We search for the shear strain between [100] and [001] that brings the minimum direct gap of BaTiO3 (Amm2) to 2.767 eV, allowing 0.007 eV, using PBEsol in FLEUR. Before these calculations, all structures were relaxed with a different method, r2SCAN. Runs are possible only at 0, +1.12, +2.25 and +3.38 %, so the answer is limited to these settings.

At 0 %, the first result is 2.660 eV. Run one was made at the edge of the available settings. Its value was too low, which leaves settings on one side only. Setting +2.25 % comes next and gives 2.800 eV. With the target bracketed by 0 % and +2.25 %, we choose +1.12 % in between and obtain 2.765 eV. This meets the target: at +1.12 % the value is 2.765 eV, after three runs. Exactly 2.767 eV would occur at about +1.18 %, interpolated between the runs.

All runs so far are collected below in the order they were carried out.

```
strain (%)  minimum direct gap (eV)
0                             2.660
2.25                          2.800
1.12                          2.765
```